Which biaxial strain in the (0001) plane puts the mean nearest-neighbour distance of La2O3 (P-3m1) where I want it

Using PET-MAD-S 1.6+D3(BJ) in UPET 0.3.1, I vary the biaxial strain in the (0001) plane until the mean nearest-neighbour distance of La2O3 (P-3m1) is 2.406 Å to within 0.002 Å. The settings open to me are -3, -2, -1 and 0 %, and nothing else.

The first run, at 0 %, gives 2.421 Å. Result is too high. From physics, stretching a crystal usually moves its atoms apart. Next I ran -1 %, and it gave 2.406 Å. This is within tolerance, so the search ends after two runs.